The task is to find, among 11 films with (001) faces, one whose ionisation energy is 4.540 eV within 0.100 eV. Calculations use PBEsol in Quantum ESPRESSO 7.5, one crystal at a time. The table lists the band gap of every candidate, taken from earlier calculations.

| candidate | crystal structure | film | band gap (eV) |
|---|---|---|---|
| ZrGeO4(001) | – | 10 Å, O at the surface | 3.86 |
| Sc2InN3(001) | Immm | 19.2 Å | 0.44 |
| SrMgO2(001) | Pnma | 16.3 Å | 2.86 |
| WPbO4(001) | I4_1/a | 14.9 Å | 3.05 |
| Si3Ge(001) | P2/m | 6.7 Å, H-capped | 0.96 |
| PbF2(001) | – | 8 Å, Pb at the surface | 4.39 |
| KSbO2(001) | C2/c | 11.5 Å | 1.83 |
| CaMoO4(001) | I4_1/a | 8.5 Å | 3.34 |
| Cs2Te(001) | Pnma | 17.1 Å | 1.76 |
| LiCl(001) | rock salt | 7.6 Å | 5.84 |
| ZrS2(001) | P2_1/c | 12.4 Å | 0.98 |

The choice is guided by earlier results for films with (001) faces: where the band gap is larger, the ionisation energy is mostly higher as well. The search starts with Cs2Te(001), which gives 3.113 eV. That is too low, so a crystal with a larger band gap is next: CaMoO4(001), at 3.34 eV. It gives 7.443 eV. Joining the last two results by a straight line points to a band gap of about 2.28 eV. Among the rest, KSbO2(001), at 1.83 eV, is closest. Its result is 4.468 eV. That matches the target of 4.540 eV, so this is the crystal sought. The search ends after three runs.